Among 10 crystals of four elements, I look for one whose minimum direct gap is 1.2 eV within 0.1 eV. Each candidate gets its own LDA calculation in SIESTA 5.4.2. The volume per atom of each candidate is known from earlier calculations and is listed below.

| candidate | volume per atom (Å³) |
|---|---|
| AlGa3As2P2 (Cm) | 21.273 |
| Mg2Zn4Se5S (P3m1) | 22.901 |
| K2TaNbO6 (P4/mmm) | 12.363 |
| Cd4Pb2SeS5 (P3m1) | 27.457 |
| CdPbSeS (P3m1) | 30.843 |
| GaB3P2N2 (Imm2) | 13.775 |
| BaCa2Ti3O9 (Cmmm) | 11.470 |
| Sr2ZrHfO6 (P4/mmm) | 13.635 |
| Cd4Pb2Te3Se3 (P3m1) | 32.946 |
| GeSnBi4Te8 (C2/m) | 31.980 |

Earlier results for crystals of four elements show that those with a larger volume per atom mostly have a smaller value of minimum direct gap. I use this to choose the next candidate.

The search begins with GeSnBi4Te8. Its minimum direct gap is 0.3 eV.

Since this falls short, the next candidate should have a smaller volume per atom. I choose Mg2Zn4Se5S, at 22.901 Å³, and get 1.6 eV.

Linear estimate from the last two runs: a volume per atom of about 25.695 Å³. Of those left, Cd4Pb2SeS5 (27.457 Å³) is nearest and gives 1.2 eV.

This crystal meets the target, and I end the search.